How the pressure must be set to reach the wanted lattice parameter c in ZnIn2SnO6 (P-6m2)

Find the pressure that brings the lattice parameter c of ZnIn2SnO6 (P-6m2) to 11.667 Å within 0.008 Å. Calculations use PET-OMAD-S in UPET. Restrict the search to 0, 1.5, 3 and 4.5 GPa, since these are the only settings at which runs can be carried out.

Run 1 at 4.5 GPa: 11.619 Å.

So far the result is too low, and pressure usually shortens the lattice parameters. This points to 3 GPa, where we obtain 11.666 Å.

The result agrees with the target of 11.667 Å within the tolerance, so no further runs are needed.